The target is a mean nearest-neighbour distance of 2.009 Å, within 0.030 Å. There are 13 crystals that contain oxygen to choose from. Candidates are calculated one by one, using r2SCAN+D3(BJ) in the unnamed plane-wave code.

The mean atomic mass is already available for all candidates. The table gives it.

\begin{tabular}{lrr}
\hline
candidate & structure & mean atomic mass (u) \\
\hline
Ag2C2SN2O & Pm & 39.5 \\
KLaHf2O6 & I-42m & 63.1 \\
H4C9N2O & C2/m & 9.8 \\
SiGeO4 & P6\_3mc & 27.5 \\
Mg2TiSnO6 & R3 & 31.1 \\
WSnO5 & I4mm & 54.6 \\
MoO2 & R3m & 42.6 \\
La2O3 & P-3m1 & 65.2 \\
ZnAl3GaCdO8 & R3m & 32.6 \\
TaBr3O & C2/m & 87.3 \\
LaScO3 & Pnma & 46.4 \\
Nb2O5 & Pmmn & 38.0 \\
NaTiWO4 & P3m1 & 45.5 \\
\hline
\end{tabular}

Earlier results for crystals that contain oxygen show a trend. Those with a higher mean atomic mass mostly have a larger mean nearest-neighbour distance. This guides the choice.

Start with SiGeO4. The calculation gives 1.620 Å. This lies below the target. A higher mean atomic mass should help. LaScO3 is taken next, with a mean atomic mass of 46.4 u. The result is 2.150 Å. The last two results define a straight line. That line meets the target at a mean atomic mass near 41.4 u. So MoO2 is next, at 42.6 u. It yields 2.023 Å. That is close enough to 2.009 Å. So this crystal is the answer. It took three runs.